To find the strain along [001] under uniaxial stress at which HfTiCN (P4/mmm) has a transverse strain of −0.115 %, within 0.020 %, a series of PET-OMAD-S calculations was run in UPET 0.3.1. Only the settings -1.6, -0.8, +0.8 and +1.6 % were available for the runs.

Starting from −1.6 %, the first result is 0.249 %. At this point the result is too high. It is known that a crystal that is stretched in one direction usually shrinks across it. This points the search toward −0.8 %, where the value is 0.122 %.

A linear estimate from the last two results places the target near +0.69 %, so the next run is at +0.8 %, the closest available setting. It yields −0.124 %. The result lies within the tolerance, and the search is complete after three runs.